This section describes a search: at which strain along [001] under uniaxial stress does the mean nearest-neighbour distance of TiMo (Cmmm) come to 2.6658 Å, within 0.0020 Å? The calculations were done with LDA, using SIESTA 5.4.2. We can run the calculation at 0, +1, +2 and +3 %, and at no other setting.

Our starting point is +2 %, which gives 2.6520 Å. The result so far is too low, and stretching a crystal usually moves its atoms apart. On that basis the search continues with +3 %, which returns 2.6670 Å.

This meets the target of 2.6658 Å within the tolerance, so no further runs are needed. For reference, interpolating between runs gives about +2.92 % as the setting for exactly 2.6658 Å.